### Identification of a crystal with a specified density among crystals that contain phosphorus

Among 10 crystals that contain phosphorus, a crystal is sought whose density is 5.33 g/cm³, to within 0.20 g/cm³. For this purpose the density is calculated candidate by candidate with PBE using Quantum ESPRESSO. For all candidates the mean atomic mass is known in advance. The values are given in the following table.

| candidate | mean atomic mass (u) |
|---|---|
| Cs2ZrAsP (Immm) | 93 |
| Cu2PbPN (P4/mmm) | 76 |
| Ti2Pb2P3Cl3 (P-6m2) | 71 |
| LiAu2P2 (I4/mmm) | 93 |
| RbNiP3O9 (R3) | 27 |
| In4PClO4 (C2/m) | 59 |
| Al2In2AsP3 (R3m) | 56 |
| HgSiPN (P3m1) | 68 |
| Ga8As3P5 (Pm) | 59 |
| In2B2PN3 (Cm) | 41 |

In earlier results for crystals that contain phosphorus, the density mostly rises with the mean atomic mass, a higher mean atomic mass going with a higher density. This trend guides the selection. As the first candidate, LiAu2P2 is taken. Its density comes out as 8.31 g/cm³. Since the value exceeds the target, a candidate with a lower mean atomic mass is chosen, namely Al2In2AsP3 (56 u). The calculation yields 3.87 g/cm³. A straight line through the last two points meets the target at a mean atomic mass of about 68 u. The candidate nearest to this among those left is HgSiPN (68 u), which gives 6.41 g/cm³. To lower the result, a crystal with a lower mean atomic mass is required, and In4PClO4, with 59 u, is selected. It gives 5.31 g/cm³. This crystal is therefore the one that was sought, and the search ends.